This search covers 13 films with (11-20) faces. The target ionisation energy is 5.46 eV, within 0.06 eV. Candidates are calculated one after the other with r2SCAN+D3(BJ) in GPAW. These calculations start from structures relaxed with another method, PBE. The candidates and their band gap, as known from earlier calculations, are as follows.

| candidate | crystal structure | film | band gap (eV) |
|---|---|---|---|
| Ga4BiSbP2(11-20) | – | 8 Å, Bi at the surface | 1.202 |
| Ga2S3(11-20) | R-3c | 6.2 Å | 1.554 |
| GaAlAs2(11-20) | – | 10 Å, As at the surface | 1.149 |
| Al5Ga5Sb4As6(11-20) | – | 10 Å, Sb at the surface | 0.647 |
| GaInAs2(11-20) | P3m1 | 6.3 Å | 1.121 |
| Al5Ga5As6P4(11-20) | – | 10 Å, P at the surface | 1.153 |
| ZnCdTe2(11-20) | R3m | 9.0 Å | 1.949 |
| AlB2AsP2(11-20) | P3m1 | 3.5 Å | 1.796 |
| Cd2AsCl(11-20) | P3m1 | 4.5 Å | 2.101 |
| GaInAsP(11-20) | P3m1 | 4.1 Å | 2.156 |
| GaIn2As3(11-20) | P3m1 | 8.6 Å | 1.173 |
| SiC(11-20) | wurtzite | 9.3 Å, H-capped | 3.280 |
| AlH3(11-20) | R-3c | 4.5 Å | 3.564 |

The choice uses a trend seen before in films with (11-20) faces. Crystals of this kind with a larger band gap mostly have a higher ionisation energy.

The search starts with Al5Ga5Sb4As6(11-20). Result: 4.86 eV.

This is too low. The next choice is Ga2S3(11-20), whose band gap is larger, at 1.554 eV. It gives 6.46 eV.

A straight line through the last two results puts the target at a band gap of about 0.987 eV. Closest among those left is GaInAs2(11-20) (1.121 eV), which gives 5.47 eV.

This crystal meets the target. The search is complete.